# Search over biaxial strain in the (0001) plane for a target strain normal to the plane of ZnS (P6_3mc)

It is to be determined at which biaxial strain in the (0001) plane the strain normal to the plane of ZnS (P6_3mc) is 0.62 %, with a tolerance of 0.10 %. PBEsol calculations in VASP are used for this. Only the settings -2, -1, +1 and +2 % are available for the runs.

A first run was made at −2 %, giving 1.33 %.

Because a crystal that is stretched in a plane usually gets thinner across it, a value that is too high indicates on which side the next setting should lie. The run is therefore made with −1 %. It gives 0.66 %.

The tolerance is met, so the search is ended here.